# Finding the biaxial strain in the (11-20) plane that gives MoSe2 (P6_3/mmc) the wanted minimum direct gap

Our question is this: which biaxial strain in the (11-20) plane brings the minimum direct gap of MoSe2 (P6_3/mmc) to 1.625 eV, to within 0.008 eV? To find out, we run calculations with r2SCAN in VASP 6.6.1. Keep in mind that the structures were first relaxed with HSE06+D3, and only then were the values calculated with another method. Only the settings -3, -1.5, 0, +1.5 and +3 % can be used for the runs, so we have to pick from this list.

At 0 %, the first calculation gives 1.603 eV.

That is too low, and one run alone does not tell us which way to go, so we make a second run at +1.5 %. It gives 1.553 eV.

That moved the value away from the target. So we turn around and try -3 %, which gives 1.661 eV.

A linear estimate based on the last two runs points to about -1.5 %. At -1.5 %, the nearest available setting, the result is 1.642 eV.

So the search ends without a match. The target, 1.625 eV, lies between the results of the neighbouring settings -1.5 % and 0 %, and neither is close enough. Of the two, -1.5 % comes closest with 1.642 eV. If we join the two results with a straight line, it crosses the target at about -0.8 %.